Runs with HSE06@PBE in GPAW were made to find the thickness of a film with (10-10) faces at which MgSe (wurtzite) had a minimum direct gap of 3.55 eV, within 0.02 eV. The geometries had been relaxed with a different method, PBEsol, prior to these calculations. The workflow allowed runs at 3.7, 7.3, 11 and 14.6 Å and at no other settings.

The search began at 11 Å, which gave 3.59 eV. Being too high, the first result alone did not indicate which way to move. A second run at 7.3 Å gave 3.70 eV. As the result had moved away from the target, the direction was reversed and 14.6 Å was tried. It gave 3.55 eV. This value was accepted as within the tolerance, which ended the search.